Target: band gap of 3.47 eV, tolerance 0.10 eV, among 9 crystals that contain fluorine. Band gap is computed per candidate, using revPBE+D3(BJ) in CP2K. Mean atomic mass, already available, per candidate:

| candidate | mean atomic mass (u) |
|---|---|
| Zn3CdF8 (C2/m) | 38.4 |
| KCaCO3F (P-6m2) | 22.6 |
| ZnF2 (Pbcn) | 34.5 |
| Mg3CdF8 (C2/m) | 28.1 |
| MgF2 (Imma) | 20.8 |
| MgF2 (rutile) | 20.8 |
| MgF2 (Pa-3) | 20.8 |
| Na2CaOF2 (P4/mmm) | 23.3 |
| AlF3 (R-3c) | 21.0 |

Among crystals that contain fluorine, earlier results link a higher mean atomic mass to a smaller band gap in most cases. The search uses this to pick the next candidate.

MgF2 (Imma) is run first and gives 6.43 eV. The result is above target, so ZnF2 (Pbcn), with a higher mean atomic mass of 34.5 u, is next. It gives 3.69 eV. This is too high, so a crystal with a higher mean atomic mass comes next: Zn3CdF8, whose mean atomic mass is 38.4 u. It gives 3.18 eV. Search closed without a match. From the results so far and the selection rule, the wanted crystal should have a mean atomic mass between 34.5 u and 38.4 u, but none of the untried candidates falls in that range. Closest result: 3.69 eV for ZnF2 (Pbcn).